# The hunt through crystals of space group P3m1 for a given volume per atom

The goal is a crystal with a volume per atom of 12.142 Å³, within 0.700 Å³, from a pool of 14 crystals of space group P3m1. Calculations with PET-OMat-S+D3(BJ), run in UPET, check the candidates one by one.

What is known in advance is the mean atomic mass of each candidate, given in the following table.

```
candidate    mean atomic mass (u)
Hf2Sn3Se5S5                 84.55
MgCdTe2                     97.98
In2TeS                      97.32
WMo3Se2S6                   68.50
Ga4B2Sb3As3                 74.21
AlTlSbP                     96.02
Mg3CdS4                     39.20
MgSiN2                      20.10
ZnCdHgSe3                  102.55
MgGeN2                      31.24
LaYO3                       55.16
MoSeS                       68.99
ZrHf2Se2S4                  81.60
Al8Te4Se3S                  62.20
```

Among crystals of space group P3m1, a higher mean atomic mass has mostly gone with a larger volume per atom in earlier results, and the search uses this to pick candidates.

First up is Ga4B2Sb3As3, which gives 22.473 Å³.

That is too high, so the next candidate should have a lower mean atomic mass: MgGeN2, at 31.24 u. It gives 12.002 Å³.

This is the crystal the search was looking for, found after two runs.